Calculations with PBEsol in GPAW 26.7.0 are used to track down the biaxial strain in its plane at which the film height of TaNbPdS6 (single layer) comes to 3.583 Å, allowing a margin of 0.006 Å. Because runs can only be performed at 0, +1, +2 and +3 %, the question comes down to choosing among these settings.

At +1 %, the opening run comes out at 3.621 Å.

Too high, then. With just one result there is no telling which way to turn, so the search tries 0 % next and obtains 3.661 Å.

A linear estimate from the last two runs points to roughly +1.9 %, so the next run uses the nearest available setting, +2 %, and yields 3.580 Å.

This is within the tolerance of the target value, so no further runs are needed.